The question was at which share of Zn replaced by Mg Zn3CdSeS3 (R3m) would have a volume per atom of 21.286 Å³, to within 0.200 Å³. Calculations with WC in SIESTA were used to answer it. For this question, the available settings were 0, 33.3, 66.7 and 100 %, and each run used one of these values.

The search began at 66.7 %, with a result of 23.154 Å³. The value was above the target. Since one run could not show the direction, a second run was made at 33.3 %, which gave 22.128 Å³. A linear estimate based on the last two runs gave about 6 %. The run at the nearest available setting, 0 %, gave 21.156 Å³. The result was within the tolerance, and the search ended here after three runs.